**Search among films with (10-10) faces for a target surface energy**

Starting from 11 films with (10-10) faces, candidates were calculated one by one with PBEsol in VASP to find one with a surface energy of 2.02 J/m², within 0.10 J/m². Earlier calculations had already given the mean nearest-neighbour distance for every candidate, as shown in the following table.

```
candidate          crystal structure    film  mean nearest-neighbour distance (Å)
Al5GaN6(10-10)                  P31m   9.4 Å                                1.849
CuBi(10-10)                NiAs type  15.0 Å                                2.635
HfTiC2(10-10)                   R-3m   5.5 Å                                2.037
Mg3Se2S(10-10)                 P-3m1   9.8 Å                                2.500
Sc5AlN6(10-10)                  P31m   5.4 Å                                2.012
Ti3CN2(10-10)                  P-3m1  10.4 Å                                2.006
Pb5Sb(10-10)                     R32   5.2 Å                                3.167
NiAg(10-10)                     R-3m   3.9 Å                                2.458
Sc(10-10)                        hcp  11.4 Å                                3.110
NiPd(10-10)                     R-3m   4.6 Å                                2.427
Cs2ScCoBr6(10-10)              P-3m1   6.6 Å                                2.790
```

Candidates were chosen using a trend seen in earlier results for films with (10-10) faces, where a larger mean nearest-neighbour distance mostly came with a lower surface energy. Sc(10-10) was taken as the first candidate. Its surface energy was 1.31 J/m². To raise the value, a smaller mean nearest-neighbour distance was needed. Cs2ScCoBr6(10-10), with a mean nearest-neighbour distance of 2.790 Å, came next and gave 0.10 J/m². The result for Cs2ScCoBr6(10-10) moved away from the target, against the rule of thumb, so the mean nearest-neighbour distance was not all that mattered. The search continued. Being too low, this pointed to a crystal with a smaller mean nearest-neighbour distance. The choice was HfTiC2(10-10), with 2.037 Å, and it gave 4.20 J/m². The straight line through the two latest results met the target at a mean nearest-neighbour distance of about 2.437 Å, and NiPd(10-10), at 2.427 Å, was the nearest candidate left. It gave 2.03 J/m². The search ended here, since this crystal was the one being looked for.